### Choosing the thickness of a film with (111) faces for a desired mean nearest-neighbour distance in Al2Pd (antifluorite)

This section determines the thickness of a film with (111) faces for which Al2Pd (antifluorite) attains a mean nearest-neighbour distance of 2.5130 Å, to within 0.0020 Å, using PET-OMAD-S calculations in UPET 0.3.1. The calculations are possible at the settings 6.9, 10.3, 13.7 and 17.2 Å and at no others.

The initial run is made at 6.9 Å and gives 2.4806 Å. With the first run at an extreme setting and its value too low, all remaining choices lay on one side. Of these, 10.3 Å was taken next. Its result was 2.5029 Å. The last step went in the right direction but not far enough, so the next run is made further on, at 13.7 Å. It gives 2.5126 Å. This is close enough to the target to end the search, which took three runs in total.